### Finding the share of Si replaced by Sn at which Ti3MoSi4 (Pm) reaches a target lattice parameter c

This workflow looks for the share of Si replaced by Sn that brings the lattice parameter c of Ti3MoSi4 (Pm) to 6.691 Å, allowing a deviation of 0.020 Å, and answers the question with PBEsol calculations in VASP. Calculations are limited to a fixed set of settings, namely 0, 6.25, 12.5 and 25 %.

A first calculation at 12.5 % yields 6.408 Å.

The value lies below the target. Since one run alone does not reveal the direction, a second run is made at 0 %, which gives 6.358 Å.

Since the last change moved the value away from the target, the setting is taken to the other side, to 25 %. The result there is 6.698 Å.

With this, the target of 6.691 Å is met within the tolerance, and no further runs are needed.

An interpolation between the calculated points places the exact value of 6.691 Å at about 24.70 %.